## Matching a chosen band gap within a set of crystals of space group Cm that contain oxygen

Goal of this workflow: among 11 crystals of space group Cm that contain oxygen, find one whose band gap is within 0.200 eV of 4.404 eV. The candidates are calculated one at a time in GPAW at the PBE level. Here is the formation energy for each candidate, as found in earlier calculations.

```
candidate,formation energy (eV/atom)
SiO2,-2.68
TaVO5,-2.49
Sc2ZrSiO7,-3.24
Ca3Ti2SnO9,-2.76
Zn6TeSO4,-1.06
HfIn2SiO7,-2.32
BaSrZrRuO6,-2.40
NbVMoO6,-2.20
Sc2SiGeO7,-2.80
HfSiN2O,-1.69
MgZn2GeO4,-1.56
```

Earlier results for crystals of space group Cm that contain oxygen show that those with a higher formation energy mostly have a smaller band gap. This guides which candidate to try next.

First up is HfSiN2O. The calculation gives a band gap of 3.143 eV. The result is below the target. Next is HfIn2SiO7, whose formation energy is lower at −2.32 eV/atom, and it comes out at 2.654 eV. The rule of thumb did not hold for HfIn2SiO7, whose result moved away from the target. So formation energy alone does not decide it. Since we fell short, the next choice is Sc2SiGeO7, with a lower formation energy of −2.80 eV/atom. Its result is 4.372 eV. That matches 4.404 eV within the tolerance, so this crystal is the one, found after three runs.